The target is a band gap of 0.848 eV, within 0.030 eV, and the candidates are 8 crystals that contain arsenic. Calculations with PBEsol+D3(BJ)+SOC in GPAW are run for one of them at a time. The geometry of each crystal comes from an earlier relaxation with PBEsol. For every candidate we already have the mean atomic mass, and the table gives it.

```
candidate    structure  mean atomic mass (u)
In4SbAs3         P-43m                   101
Al4SbAs2P           Cm                    51
B4SbAs3          P-43m                    49
Ga4SbAs3         P-43m                    78
AlAs       zinc blende                    51
Ga2AsP              Cm                    61
InAs         rock salt                    95
Al4SbAs3         P-43m                    57
```

For crystals that contain arsenic, earlier results suggest that where the mean atomic mass is higher, the band gap is mostly smaller. That points us toward the next candidate.

First we calculate Al4SbAs3 and obtain 0.484 eV. Too low. The next candidate, B4SbAs3, has a lower mean atomic mass of 49 u and gives 0.822 eV. That matches the target of 0.848 eV, so this crystal is the one sought.